NaTaO3 (Pnma): adjusting strain along [001] under uniaxial stress to reach a chosen minimum direct gap

The question here is which strain along [001] under uniaxial stress gives NaTaO3 (Pnma) a minimum direct gap of 4.424 eV, within 0.004 eV. We calculate the minimum direct gap with HSE06@PBE, using GPAW. For the geometry, we rely on a prior relaxation with PBE. The calculations are possible at -2, -1, 0, +1 and +2 % and at no other setting.

The search starts at +1 %, where the result is 4.356 eV. The result falls short of the target. To find the direction, we need a second run, and at +2 % it gives 4.306 eV. The last two runs suggest, by a straight line, that the target lies at about -0.4 %. We therefore run at 0 %, the closest available choice, and get 4.399 eV. A linear estimate from the last two points puts the target at about -0.5 %. The closest setting available is -1 %, and it yields 4.422 eV. The result falls within the tolerance, so no further run is needed.